## Finding the biaxial strain in the (11-20) plane that gives TiSiC2 (P6_3mc) a chosen in-plane stress

This search uses PBE in VASP to find the biaxial strain in the (11-20) plane at which TiSiC2 (P6_3mc) reaches an in-plane stress of 2.611 GPa within 0.600 GPa. The available settings are -1.6, -0.8, +0.8 and +1.6 %. Any answer therefore has to be one of these values.

At +1.6 %, the starting point, the calculation yields 5.886 GPa.

The result so far is too high. Since more stretching needs more tensile stress, the next setting should lie on the side that corrects this, so we ran +0.8 %, which gave 2.975 GPa.

This result meets the target within the tolerance, so we stopped the search at this point.